Searching crystals of space group R3m for a target band gap

This page records a search among 11 crystals of space group R3m for a band gap of 1.7 eV, with a tolerance of 0.1 eV. Each candidate is calculated in turn with PBEsol in Quantum ESPRESSO. For the structures, we used geometries relaxed with PBE.

The table below gives the mean atomic mass of each candidate, which is already known.

| candidate | mean atomic mass (u) |
|---|---|
| SiC | 20.05 |
| HfWCN | 97.09 |
| AlIn4Sb5 | 109.51 |
| KNbO3 | 36.00 |
| ZrRuPb2O6 | 70.27 |
| ZnGeN2 | 41.51 |
| Y3Sc3GaN7 | 40.67 |
| SrCaTeS | 71.84 |
| Li2ZnCdP2 | 42.27 |
| NaNbO3 | 32.78 |
| LiNbO3 | 29.57 |

For crystals of space group R3m, previous results suggest that the band gap is usually smaller when the mean atomic mass is higher. This steers the search.

A first calculation, for Li2ZnCdP2, yields a band gap of 0.8 eV.

Too low, then, so we look for a lower mean atomic mass and pick SiC (20.05 u). The result is 1.7 eV.

This is within tolerance. The answer is SiC, with a value of 1.7 eV, found after two runs.